The task is to pick out, among 8 films with (100) faces, one with an ionisation energy of 4.46 eV, within 0.07 eV. Each candidate is calculated in turn with r2SCAN in VASP 6.6.1.

Earlier calculations already provide the band gap of each candidate, listed in the table below.

| candidate | crystal structure | film | band gap (eV) |
|---|---|---|---|
| ScIn2N3(100) | Cmc2_1 | 16.0 Å | 1.51 |
| Mg2Ge3O8(100) | C2/m | 9.7 Å | 3.96 |
| AlIn2SbAs2(100) | Imm2 | 6.4 Å | 0.53 |
| Cd5SeS4(100) | Imm2 | 8.3 Å | 2.03 |
| ZnCd2S3(100) | C2 | 12.0 Å | 2.16 |
| KAuS(100) | Cmcm | 6.3 Å | 2.49 |
| HfSnO4(100) | Cmmm | 6.7 Å | 2.32 |
| SrAgSF(100) | P4/nmm | 8.1 Å | 1.27 |

Earlier results for films with (100) faces offer a useful guide: among them, a larger band gap mostly goes with a higher ionisation energy. That pattern shapes the choice of which candidate to try.

For HfSnO4(100), the first crystal tried, the result is 8.00 eV. Since the value is above the target, the search moves to a crystal with a smaller band gap, namely SrAgSF(100) (1.27 eV), which gives 3.95 eV. Following a straight line through the last two points leads to a band gap of about 1.40 eV. The best match left is ScIn2N3(100), with 1.51 eV, and the calculation returns 5.59 eV. The search closes here with nothing found. The results so far, read together with the rule that guided each choice, place the wanted band gap between 1.27 eV and 1.51 eV. No candidate left to try lies in that range, and the closest any result came was SrAgSF(100)'s 3.95 eV.